Calculations with PBE+D3(BJ) in the unnamed plane-wave code are used to find the biaxial strain in the (001) plane at which Ta2WMoS8 (Cm) attains a volume per atom of 18.725 Å³, to within 0.030 Å³. Runs can be carried out at 0, +0.8, +1.6 and +2.4 %, and at no other setting.

The first run, at 0 %, gives 18.090 Å³. It is known that stretching a crystal usually gives it more volume. As the result so far is too low, the search moves to +0.8 %, where the value is 18.309 Å³.

A straight line through the last two runs reaches the target at about +2.32 %. The nearest available setting is +2.4 %, which gives 18.738 Å³. This value lies within the tolerance of the target, so the search stops here.